## The pressure at which K2ZrWO6 (P4/mmm) reaches a set lattice parameter c

At which pressure does the lattice parameter c of K2ZrWO6 (P4/mmm) come to 8.101 Å, within 0.010 Å? The search answers this with PBE calculations in SIESTA 5.4.2. Calculations are available only at 0, 3, 6, 9 and 12 GPa.

The first run is at 0 GPa. It gives 8.252 Å.

A result that is too high calls for a change of setting. The change is chosen because pressure usually shortens the lattice parameters. 3 GPa is taken next. It yields 8.189 Å.

A linear estimate from the last two runs puts the target near 7.2 GPa. The closest setting that can be used is 6 GPa. The run there gives 8.132 Å.

By a straight line through the last two results, the target lies at about 7.6 GPa. Of the available settings, 9 GPa is nearest. It yields 8.080 Å.

6 GPa and 9 GPa are neighbouring settings. The target of 8.101 Å lies between their results. Neither result is within the tolerance. The closer one is 9 GPa, with 8.080 Å. A straight line between the two results reaches the target at about 7.8 GPa.